We search 13 crystals that contain titanium for a crystal with a degree of spin polarisation near the Fermi level of 48.58 %, accepting deviations up to 2.00 %. Each candidate is calculated separately with rSCAN in VASP. All calculations start from crystal structures that had been relaxed beforehand with PBE.

The candidates are listed below together with their mean atomic mass, which is known beforehand.

\begin{tabular}{lrr}
\hline
candidate & structure & mean atomic mass (u) \\
\hline
TiAlCoNi & P4mm & 48 \\
Ba2TiVO6 & P4/mmm & 47 \\
TiAlCoAg & P4mm & 60 \\
TiTaO4 & Cmmm & 49 \\
Ba2TiRuO6 & P4/mmm & 52 \\
LaTi2BiO6 & P4/mmm & 54 \\
TiTaNi4 & F-43m & 77 \\
LaTiO3 & P3m1 & 47 \\
Ti2AlRuO6 & R3 & 32 \\
YTiO3 & P6\_3/mmc & 37 \\
Zr2TiAl & Heusler & 64 \\
Sr2TiMoO6 & I4/m & 42 \\
Ca2TiMoO6 & I4/m & 32 \\
\hline
\end{tabular}

The choice of candidate follows a trend seen in earlier results for crystals that contain titanium: where the mean atomic mass is higher, the degree of spin polarisation near the Fermi level is mostly lower.

The calculation for LaTiO3, the first candidate, yields 100.00 %.

This is too high, so the next candidate should have a higher mean atomic mass. We choose TiTaNi4, whose mean atomic mass is 77 u, and obtain 42.16 %.

Since the result lies below the target, we turn to a crystal with a lower mean atomic mass, namely TiAlCoAg at 60 u. It gives 40.85 %.

For TiAlCoAg the result departs from the target instead of approaching it, so the mean atomic mass cannot be all that matters. The search goes on from here. To raise the value toward the target, a crystal with a lower mean atomic mass is chosen next: LaTi2BiO6, at 54 u, which gives 47.61 %.

With this value inside the tolerance, the crystal sought has been found, and the search ends after four runs.